# Zr4Ti3N7 (C2/m): biaxial strain in the (001) plane required for a target mean nearest-neighbour distance

We seek the biaxial strain in the (001) plane at which the mean nearest-neighbour distance of Zr4Ti3N7 (C2/m) reaches 2.1720 Å within 0.0020 Å, using calculations with MACE-MPA-0 in MACE. Runs exist for -2, -1, 0, +1 and +2 % and for no other setting.

We start at +2 %, which gives 2.2026 Å.
As stretching a crystal usually moves its atoms apart and the result so far is too high, the search moves to 0 %, giving 2.1846 Å.
A straight line through the last two runs reaches the target at about -1.4 %. The nearest available setting, -1 %, gives 2.1731 Å.
The result matches the target of 2.1720 Å within tolerance, and no further runs are needed.